Which of the 14 crystals of four elements has a mean nearest-neighbour distance within 0.0200 Å of 2.5809 Å? I calculated the candidates in turn with r2SCAN+rVV10, using VASP 6.6.1.

For guidance, the table gives the known mean atomic mass of every candidate.

```
candidate    structure  mean atomic mass (u)
WMoTeSe3         P-3m1                   107
V3WTe7Se            Pm                   109
Pb4TeSe2S           Pm                   143
WMoTeSe3          P3m1                   107
Al3B3P2N4         P3m1                    19
YScInN3           Imm2                    48
YGaInN3           Imm2                    53
Ba2TiSnO6       P4/mmm                    54
Al4CoNi2Cu        Pmmm                    43
NiPtRuSi6         P3m1                    58
Al3SbSeS2           Cm                    49
Ti4Ni3PtGe4      P-43m                    71
YAl2InN4          P2/m                    39
Ti3Ir3Si2Ge      P-62m                    94
```

For crystals of four elements, previous results indicate that the mean atomic mass and the mean nearest-neighbour distance tend to rise together: where the mean atomic mass is higher, the mean nearest-neighbour distance is mostly larger as well. This informs the order of candidates.

1. The calculation for Al3SbSeS2, the first candidate, gives 2.3555 Å.
2. That is too low, so the next candidate should have a higher mean atomic mass: Ti4Ni3PtGe4, at 71 u. It gave 2.4527 Å.
3. A linear estimate from the last two results points to a mean atomic mass near 100 u. The closest remaining candidate is Ti3Ir3Si2Ge, at 94 u, which gives 2.4929 Å.
4. Too low, so WMoTeSe3 (P-3m1) was next, as its mean atomic mass of 107 u is higher. The result was 2.5690 Å.

This crystal is accordingly the one that was being looked for, and no further candidates need to be examined.